Tuning the band gap of Si2Ge (C2/c) by thickness of a hydrogen-capped film with (001) faces

We seek the thickness of a hydrogen-capped film with (001) faces at which Si2Ge (C2/c) has a band gap of 0.960 eV, to within 0.020 eV. The band gap is calculated with BLYP using VASP. Before the calculations, each structure was relaxed using PBE. Consider only 6.5, 9.7, 12.9 and 16.2 Å, since runs at any other setting are not possible here.

The run at 16.2 Å returns 0.766 eV.

The first value is too low, and it was obtained at an end of the range. Only one direction is left. Setting 9.7 Å gives 0.963 eV. The tolerance is satisfied, and the search is complete.